Worked example: the pressure at which MgO (wurtzite) reaches a given lattice parameter c

At what pressure does the lattice parameter c of MgO (wurtzite) reach 4.160 Å, to within 0.005 Å? We answer this with calculations using SCAN in GPAW. Only the settings 0, 1.5, 3, 4.5 and 6 GPa can be computed. Intermediate values are not available.

The first run, at 1.5 GPa, gives 4.170 Å. Our value is too high at this stage. Since pressure usually shortens the lattice parameters, the next setting to try is 4.5 GPa, and it gives 4.145 Å. Drawing a straight line through the two most recent results, we expect the target near 2.7 GPa. We therefore run at 3 GPa, the closest setting to hand, and obtain 4.158 Å. The value is now close enough to 4.160 Å, and no further runs are needed.